## Finding the pressure at which Lu2Ge2O5 (P-3m1) reached a chosen band gap

The task was to find the pressure that brought the band gap of Lu2Ge2O5 (P-3m1) to 0.66 eV, within 0.01 eV. Each run was a PBE calculation done in VASP 6.6.1. We could only run calculations at 0, 2, 4 and 8 GPa, so we limited the search to these settings.

We started at 0 GPa and got 0.79 eV. We had started at one end of the range, and the result there was already too high. Because no setting lay further out on that side, the search could only continue in the other direction. The next run used 4 GPa and returned 0.66 eV. The run at 4 GPa gave 0.66 eV, which met the target. In total we made two runs.